Finding the wanted volume per atom among crystals of space group P-4m2 that contain oxygen

Which of 8 crystals of space group P-4m2 that contain oxygen has a volume per atom of 9.53 Å³, to within 0.70 Å³? I answer it with PBE in VASP, one candidate after another. Here is the known mean atomic mass of every candidate.

\begin{tabular}{lr}
\hline
candidate & mean atomic mass (u) \\
\hline
Zn4S3O & 46.7 \\
Nb2SiO3 & 43.6 \\
Ge3Te2O & 81.5 \\
B2N3O & 13.3 \\
Ge2TeO3 & 53.5 \\
Ca2O & 32.1 \\
In2Sb3O & 101.8 \\
Al2O3 & 20.4 \\
\hline
\end{tabular}

Among crystals of space group P-4m2 that contain oxygen, a higher mean atomic mass mostly goes with a larger volume per atom, according to earlier results. That guides which candidate I try. The first candidate is Zn4S3O, with a volume per atom of 17.95 Å³. The value is too high. Next is B2N3O, with a lower mean atomic mass of 13.3 u, and it gives 8.59 Å³. A straight line through the last two results puts the target at a mean atomic mass of about 16.7 u. Of the crystals left, Al2O3 comes nearest (20.4 u), and it gives 9.45 Å³. That is within the tolerance, so this is the crystal the search was for.